## Finding the pressure that gives Sr2TiNbO6 (P4/mmm) its wanted lattice parameter c

This search targets a lattice parameter c of 7.9720 Å, within 0.0100 Å, for Sr2TiNbO6 (P4/mmm). The variable is the pressure, and SevenNet-0 calculations in SevenNet 0.13.0 supply each value. Only the settings 0, 4, 8 and 16 GPa enter the calculations, so the answer must come from among them.

Starting at 8 GPa, we find 7.9171 Å. The search now has a value that is too low. Because pressure usually shortens the lattice parameters, it turns to 4 GPa, and this run produces 7.9728 Å.

The value now falls within the tolerance, which ends the search after two runs. Interpolation between the runs puts exactly 7.9720 Å at about 4.06 GPa.